Finding the pressure that gives AlIr (CsCl type) the wanted density

Let's find which pressure brings the density of AlIr (CsCl type) to 13.609 g/cm³, within 0.020 g/cm³. The calculations use revTPSS in VASP 6.6.1. Runs exist for 0, 1.5, 3 and 6 GPa. Those are the only settings we can pick from.

Our first setting is 3 GPa, and it gives 13.782 g/cm³. The value so far is too high. We know that pressure raises the density, so the next setting should lie on the side that corrects this. That points to 0 GPa, which gives 13.622 g/cm³. Since this is within the tolerance of the target value, there is no need for another run.